For BaS (rock salt), the aim is a volume per atom of 30.815 Å³ within 0.050 Å³, reached by varying the biaxial strain in the (110) plane. The runs use PBEsol in VASP. Runs can be carried out at -2.4, -1.6, -0.8 and 0 %, and at no other setting.

Starting at −1.6 %, the calculation returns 31.099 Å³.

Physical reasoning fixes the next step. The present value is too high, and stretching a crystal usually gives it more volume, so the search continues with −2.4 %, giving 30.793 Å³.

This satisfies the tolerance, which concludes the search.

Between the calculated points, the exact target of 30.815 Å³ corresponds to roughly −2.342 %.